The question addressed here is which biaxial strain in the (001) plane gives SiGe2SnO8 (C2/m) a minimum direct gap of 1.932 eV, to within 0.050 eV. Runs are carried out with LDA in the unnamed code. Only the settings -3, -1.5, 0, +1.5 and +3 % are available for these runs.

Run one is made at 0 % and gives 2.165 eV. This is above the target, and a single run does not show which way to move, so a second run is made at +3 %. It gives 1.695 eV.

A straight line through the last two runs reaches the target at about +1.5 %. The nearest available setting is +1.5 %, which gives 1.924 eV. That lies within tolerance of the target of 1.932 eV, and the search stops after three runs.

All runs discussed in this section are collected in the table below, in chronological order.

```json
[
  {"strain (%)": 0, "minimum direct gap (eV)": 2.165},
  {"strain (%)": 3, "minimum direct gap (eV)": 1.695},
  {"strain (%)": 1.5, "minimum direct gap (eV)": 1.924}
]
```